Tuning the mean nearest-neighbour distance of NbMo (Cmmm) by pressure

Goal: find the pressure at which NbMo (Cmmm) has a mean nearest-neighbour distance of 2.722 Å, within 0.003 Å. We use PBE calculations in GPAW 26.7.0. The data set covers 0, 4, 8 and 16 GPa and no other settings.

The search begins at 0 GPa, with a result of 2.777 Å.

The last value was too high. It is known that pressure usually brings the atoms closer together. The next run therefore uses 4 GPa, and the result is 2.762 Å.

By a straight line through the last two points, the target lies at about 14.7 GPa. Nearest setting: 16 GPa. Result: 2.722 Å.

This matches the target of 2.722 Å within the tolerance. The search stops after three runs.